Maximum atomic spin moment target across films with (11-20) faces

Search across 8 films with (11-20) faces. Target maximum atomic spin moment: 2.6 μB ± 0.1 μB. Each candidate is run with PW91 in SIESTA. Geometry came from a prior PBEsol relaxation. Density of states near the Fermi level of the candidates, from earlier calculations:

```
candidate           crystal structure                    film  DOS within 0.2 eV of the Fermi level (states/eV per atom)
FeMo2(11-20)                CdI2 type                  10.9 Å                                                      0.805
InCo3Ni3Pd2(11-20)                  –  8 Å, In at the surface                                                      1.218
CoNiPd(11-20)                       –  8 Å, Pd at the surface                                                      1.157
FeCo3Ni3Pd2(11-20)                  –  8 Å, Fe at the surface                                                      1.141
Fe2TeSe(11-20)                  P-6m2                   7.8 Å                                                      1.326
MnPdTe2(11-20)                  P-3m1                   8.3 Å                                                      0.469
Co3Ni3Pd2Pt(11-20)                  –  8 Å, Pt at the surface                                                      1.218
Fe2Ni2AsP(11-20)                 R-3m                   5.6 Å                                                      0.848
```

Earlier results for films with (11-20) faces show that a higher density of states near the Fermi level mostly comes with a smaller maximum atomic spin moment. This guides the choice of candidate.

Starting point MnPdTe2(11-20), result 3.8 μB. Result too high. Next candidate Fe2Ni2AsP(11-20), density of states near the Fermi level 0.848 states/eV per atom, higher than before. Result 2.3 μB. Straight-line estimate for density of states near the Fermi level: 0.772 states/eV per atom. Of the remaining crystals, FeMo2(11-20) (0.805 states/eV per atom) comes closest. Result 2.6 μB. This crystal meets the target within tolerance. The search stops here.